CrTe (NiAs type): vary strain along [11-20] under uniaxial stress until the volume per atom is 23.823 Å³ (tolerance 0.009 Å³). Calculated with r2SCAN using VASP. Runs are available only at -1, 0, +1 and +2 %.

Start at -1 %. Result: 23.714 Å³. The result is too low, and stretching a crystal usually gives it more volume. That points to +1 %, which was run next and gives 23.825 Å³.

That meets the tolerance. No further runs needed. By interpolation, 23.823 Å³ falls at roughly +0.96 %.